### The minimum direct gap across crystals that contain sulfur: a search for one value

The task: find, among 11 crystals that contain sulfur, a crystal whose minimum direct gap is 0.519 eV, within 0.050 eV. Each candidate gets its own rVV10 calculation in the unnamed code.

Previous calculations supply the mean nearest-neighbour distance for all candidates, which the table shows.

```
candidate  structure  mean nearest-neighbour distance (Å)
WS2         P6_3/mmc                               2.4401
GaInS3        Cmc2_1                               2.3700
In2SiS3          P-1                               2.4001
ZnPbS2         P-6m2                               2.4973
SeC2S2N2        Pnma                               1.4790
H2C3S2        P2_1/c                               1.3167
Mo2Te2SeS         Cm                               2.5692
SnS2        P4_2/nmc                               2.4607
SnBiSbS4         R3m                               2.8174
MoTeS             Cm                               2.5362
Ge4TeSeSO         Pm                               2.3736
```

Among crystals that contain sulfur, a larger mean nearest-neighbour distance mostly goes with a smaller minimum direct gap, according to earlier results. This guides our next pick.

First we calculate SnS2, which gives a minimum direct gap of 0.597 eV.

The value is too high. Next comes MoTeS, whose mean nearest-neighbour distance of 2.5362 Å is larger, and it gives 1.125 eV.

Against the rule of thumb, MoTeS leaves us further from the target, which shows the limits of the mean nearest-neighbour distance as a guide. Since the value lies above the target, we move to a larger mean nearest-neighbour distance and take SnBiSbS4, at 2.8174 Å. It yields 0.490 eV.

With this crystal the search is complete after three runs, since it is the one we are looking for.